Goal: a band gap of 3.4 eV, within 0.1 eV, among 13 crystals that contain arsenic. Method GLLB-SC, program GPAW, one crystal per run. Input structures: relaxed with PBE. Mean atomic mass of each candidate, already known:

| candidate | structure | mean atomic mass (u) |
|---|---|---|
| GaCuAsBr | I2_12_12_1 | 72.02 |
| Ga3InAsP3 | Amm2 | 61.48 |
| Ga2In2AsP3 | Amm2 | 67.12 |
| Al2Ga3InAs6 | C2 | 68.96 |
| Sb2AsPO10 | C2 | 36.39 |
| TlAsF6 | R-3 | 49.16 |
| PbSbAsO6 | P312 | 55.54 |
| GaAlAs2 | C222 | 61.64 |
| AuSn2AsO6 | Pmm2 | 60.53 |
| Al2Ga2AsP3 | Pmm2 | 45.16 |
| AlGa2SbAs2 | I-4m2 | 73.01 |
| GaInAsP | Cm | 72.61 |
| B3SbAs2 | Cm | 50.67 |

The choice of candidates relies on earlier results for crystals that contain arsenic, in which a higher mean atomic mass has mostly come with a smaller band gap.

Run 1, Ga2In2AsP3: band gap 1.0 eV.

Below target, so lower mean atomic mass next: TlAsF6, mean atomic mass 49.16 u, gives 6.6 eV.

Estimate by straight line: mean atomic mass ≈ 59.42 u. Next AuSn2AsO6 (60.53 u): 1.6 eV.

From the last two results, linearly, target at mean atomic mass ≈ 56.44 u. PbSbAsO6 comes closest with 55.54 u and gives 3.4 eV.

Accepted as the crystal looked for. Total: four runs.